We want to find the pressure at which the mean nearest-neighbour distance of LuYAl2O6 (P4/mmm) reaches 1.9706 Å, within 0.0009 Å. To answer this, we run PBEsol calculations in VASP. Calculations can be run only at the settings 0, 1.5, 3, 4.5 and 6 GPa.

At 0 GPa, the first calculation yields 1.9831 Å. We know that pressure usually brings the atoms closer together. With the current value too high, this points to 1.5 GPa as the next setting, and the run there gives 1.9786 Å. If we draw a straight line through the last two results, it meets the target near 4.2 GPa. We therefore run at 4.5 GPa, the closest available setting, and obtain 1.9701 Å. The result is within the tolerance of the target value, so no further runs are needed. In total the search took three runs.

To close, the runs are set out below in the sequence in which they were done.

```json
[
  {"pressure (GPa)": 0, "mean nearest-neighbour distance (Å)": 1.9831},
  {"pressure (GPa)": 1.5, "mean nearest-neighbour distance (Å)": 1.9786},
  {"pressure (GPa)": 4.5, "mean nearest-neighbour distance (Å)": 1.9701}
]
```